In2NiCu2Ag3 (R3m): matching a target volume per atom through the pressure

For In2NiCu2Ag3 (R3m), we looked for the pressure at which the volume per atom was 15.3 Å³, give or take 0.1 Å³. We ran r2SCAN in VASP 6.6.1 at one setting after another. We restricted ourselves to 0, 5, 10, 15 and 20 GPa, because no calculations could be carried out at any other setting.

We began with a run at 0 GPa, which gave 16.0 Å³. At this point the value was too high. We knew that pressure lowers the volume per atom, so we chose 10 GPa as the next setting, on the side that this pointed to. It gave 14.9 Å³.

We drew a straight line through the last two results. It crossed the target at about 6.4 GPa, so we ran the nearest available setting, 5 GPa, and got 15.4 Å³. This met the target of 15.3 Å³ within the tolerance, so we stopped.